Calculations with r2SCAN in VASP 6.6.1 were used to find the pressure at which NbVN2 (P3m1) has a lattice parameter c of 5.733 Å, within 0.001 Å. Runs can only be carried out at the following settings: 0, 1.5, 3 and 6 GPa.

The search was started at 0 GPa, where 5.749 Å was obtained.

It is known that pressure usually shortens the lattice parameters. With the current value too high, the search was therefore moved to 3 GPa, where 5.740 Å was found.

From a straight line through the last two runs, the target is expected at about 5.3 GPa. The closest available setting is 6 GPa, and it gave 5.733 Å.

With this result the target of 5.733 Å is reached within the tolerance, and the search was ended after three runs.